**How the biaxial strain in the (001) plane controls the Fermi velocity of FeNi2Pt (Pmmm)**

Calculations with WC in GPAW are used to find a biaxial strain in the (001) plane for FeNi2Pt (Pmmm). At that setting, the Fermi velocity should equal 2.62 ×10⁵ m/s within 0.01 ×10⁵ m/s. Before these calculations, all structures were relaxed with PBEsol. The choice of setting is limited. A run can be made at -0.8, 0, +0.8 and +1.6 % only.

The first run, at 0 %, gives 2.70 ×10⁵ m/s. The result lies too high. A single run cannot tell us the direction. A second run at +0.8 % gives 2.62 ×10⁵ m/s. That value falls within the tolerance, and the search stops here.